The search covers 12 crystals of space group P3m1. The target is a maximum zone-centre phonon frequency without LO shift of 325.77 cm⁻¹ with a tolerance of 20.00 cm⁻¹, and each candidate is calculated singly with PBEsol in the unnamed code. The candidates and their known mean atomic masses are listed below.

```
candidate   mean atomic mass (u)
In2Ni2Au                     109
Al6AsPN4                      27
Al2Ga4P3N3                    39
ZrHf2C2N                      81
Ga2InBi2P                    117
Ta2Nb2CN                      96
TiMo2SiC4                     39
VAlAsN                        42
Ga3AlAs4                      67
Zr2TiMoN4                     48
VW3CN3                        82
YGa2InN4                      50
```

For crystals of space group P3m1, the maximum zone-centre phonon frequency without LO shift has mostly decreased as the mean atomic mass increased in earlier results. The choice of the next candidate follows this pattern. The calculation begins with Al6AsPN4 and yields 763.94 cm⁻¹. The target lies below this value. The next crystal should have a higher mean atomic mass, and Ta2Nb2CN, at 96 u, is chosen. Its result is 653.00 cm⁻¹. Too high a value calls for a higher mean atomic mass. The candidate Ga2InBi2P, with 117 u, is calculated next and gives 317.22 cm⁻¹. With this result the sought crystal is found. The search is complete.